**The surface energy of films with (111) faces: a search for a target value**

Which of 15 films with (111) faces has a surface energy of 1.4 J/m², within 0.1 J/m²? To find out, the surface energy is calculated for one candidate at a time with PBEsol in Quantum ESPRESSO 7.5.

Each candidate's mean nearest-neighbour distance is available from earlier calculations, and the table that follows sets these values side by side.

```
candidate      crystal structure    film  mean nearest-neighbour distance (Å)
Rb2SnBr6(111)              Fm-3m  18.4 Å                               2.8493
Zr3Al(111)            Cu3Au type  10.0 Å                               2.9740
Au(111)                      fcc  21.2 Å                               2.8773
Cu3Ag(111)            Cu3Au type   8.6 Å                               2.5589
Co(111)                      fcc   4.0 Å                               2.3618
Ir(111)                      fcc   8.8 Å                               2.6742
NiMo3(111)            Cu3Au type   8.8 Å                               2.6358
FeCo3(111)            Cu3Au type   6.0 Å                               2.4421
TaCo3(111)            Cu3Au type   4.1 Å                               2.4203
AgAu3(111)            Cu3Au type   4.7 Å                               2.8701
Mn3Ge(111)            Cu3Au type   4.1 Å                               2.3530
Ge(111)                    Pm-3m   9.2 Å                               2.6032
Cu3Pd(111)            Cu3Au type   4.2 Å                               2.5361
Cd3Pd(111)            Cu3Au type   4.8 Å                               2.8353
Cs2SnCl6(111)              Fm-3m   6.0 Å                               2.6915
```

In earlier results for films with (111) faces, a larger mean nearest-neighbour distance has mostly been accompanied by a lower surface energy. We use this trend to decide which of the candidates to examine. Our first calculation is for Cu3Pd(111), and it returns a surface energy of 1.7 J/m². Because the last value is too high, the next candidate should have a larger mean nearest-neighbour distance. Ge(111), at 2.6032 Å, is chosen and yields 1.0 J/m². Drawing a straight line through the two latest results, we expect the target near a mean nearest-neighbour distance of 2.5649 Å. The closest remaining candidate is Cu3Ag(111) (2.5589 Å), which yields 1.4 J/m². This crystal is therefore the one the search was looking for.